**Ta (bcc): setting the volume per atom by means of the isotropic strain**

To determine the isotropic strain at which Ta (bcc) attains a volume per atom of 17.39 Å³, within 0.04 Å³, a series of r2SCAN calculations was carried out in the unnamed plane-wave code. Only the settings -2.56, -1.43, -1.22, 0 and +0.66 % can be examined, as the runs are restricted to these values.

A first run at 0 % produces 18.05 Å³. Because a stretched lattice has more volume per atom, a result that is too high points to the side of the range where -1.43 % lies, and the run at that setting gave 17.30 Å³.

The straight line connecting the two latest results crosses the target at about -1.26 %, and the nearest available choice, -1.22 %, gives 17.40 Å³. This is close enough to the target of 17.39 Å³, and the search ended after three runs.

The complete series of runs, in the order in which it was carried out, is given in the following table.

| strain (%) | volume per atom (Å³) |
|---|---|
| 0 | 18.05 |
| -1.43 | 17.30 |
| -1.22 | 17.40 |